This part of the data set records a search for the strain along [11-20] under uniaxial stress that brings the volume per atom of ZnHgS2 (P3m1) to 23.362 Å³, to within 0.020 Å³, using calculations with PBE in VASP 6.6.1. Runs can be carried out at -2, -1, 0, +1 and +2 % and at no other settings.

The first run, at 0 %, gives 23.459 Å³. The value so far was too high, and since stretching a crystal usually gives it more volume, the search moved to −1 %, which gave 23.367 Å³. This is within the tolerance of the target, so the search ended here after two runs.